The question is at which strain along [010] under uniaxial stress the mean nearest-neighbour distance of LiInBi8Te14 (P2/m) comes to 3.0333 Å, within 0.0004 Å. The runs use PBE+D3(BJ) in VASP 6.6.1. Runs are possible only at -4.5, -3, -1.5 and 0 %.

The first run, at 0 %, gives 3.0396 Å.

The value so far is too high. Since stretching a crystal usually moves its atoms apart, the next setting is -1.5 %. It gives 3.0373 Å.

A straight line through the last two runs reaches the target at about -4.1 %. The nearest available setting is -4.5 %. It gives 3.0315 Å.

The last two runs define a straight line. It meets the target near -3.6 %. The closest setting is -3 %, which gives 3.0335 Å.

This is close enough. The search stops.